**A screen of crystals that contain lutetium for a chosen band gap**

Here the aim was a band gap of 2.75 eV, within 0.20 eV, among 15 crystals that contain lutetium. Each candidate was calculated in turn at the HSE06@PBE level in GPAW. Prior to these calculations, all structures were relaxed with r2SCAN. Known values of the mean atomic mass for all candidates are given in the following table.

| candidate | structure | mean atomic mass (u) |
|---|---|---|
| CsLuCdTe3 | Cmcm | 133.8 |
| LuYCl6 | Fm-3m | 59.6 |
| La2LuInO6 | R3 | 66.4 |
| CsLuSe2 | R-3m | 116.5 |
| LuYTa2O8 | P2 | 62.8 |
| LuNbO4 | Cmmm | 55.3 |
| La2LuAlO6 | P-6m2 | 57.6 |
| CsLuSeS | P2_1/m | 104.7 |
| LuYAl2O6 | P2_1/c | 41.4 |
| LuAgSe2 | P2_12_12_1 | 110.2 |
| LiLuO2 | I4_1/amd | 53.5 |
| LuInO3 | R-3 | 67.6 |
| LuF3 | P-3m1 | 58.0 |
| LuTa2InO8 | P2 | 65.0 |
| LuNbO4 | P-4m2 | 55.3 |

Guided by earlier results for crystals that contain lutetium, candidates were chosen on the basis that a higher mean atomic mass mostly goes with a smaller band gap among them.

1. The first candidate, LuYAl2O6, gives a band gap of 4.66 eV.
2. With the value above the target, we turned to LuInO3, whose mean atomic mass is higher at 67.6 u, giving 4.54 eV.
3. Next, CsLuSeS was chosen for its higher mean atomic mass of 104.7 u, since the previous value was too high. It yields 2.75 eV.

Accordingly, this is the crystal being sought, found after three runs.